Search among crystals of space group P3_121 for a given mean nearest-neighbour distance

Which of 15 crystals of space group P3_121 has a mean nearest-neighbour distance of 1.842 Å, within 0.050 Å? The mean nearest-neighbour distance is calculated with r2SCAN in GPAW, one candidate at a time.

Already available for all candidates is the mean atomic mass:

| candidate | mean atomic mass (u) |
|---|---|
| GeO2 | 34.88 |
| SiO2 | 20.03 |
| GeSe2 | 76.86 |
| HgTe | 164.09 |
| CdTe | 120.00 |
| S | 32.06 |
| GeS2 | 45.58 |
| B2Se3 | 51.71 |
| TiO2 | 26.62 |
| B2O3 | 13.92 |
| SiSe2 | 62.01 |
| Te | 127.60 |
| B2S3 | 23.56 |
| CdF2 | 50.14 |
| BeF2 | 15.67 |

Among crystals of space group P3_121, earlier results indicate that a higher mean atomic mass mostly goes with a larger mean nearest-neighbour distance. The choice of candidates was guided by this.

SiSe2 is calculated first: 2.299 Å.

This is too high, so a crystal with a lower mean atomic mass is taken next: BeF2, with 15.67 u. It gives 1.560 Å.

The target corresponds, by a straight line through the two latest results, to a mean atomic mass of about 33.35 u. S is closest at 32.06 u. It gives 2.071 Å.

By the linear estimate, the mean atomic mass should be about 24.71 u. Nearest among the remaining crystals: B2S3, 23.56 u, giving 1.805 Å.

This matches the target within the tolerance, and the search ends with this crystal.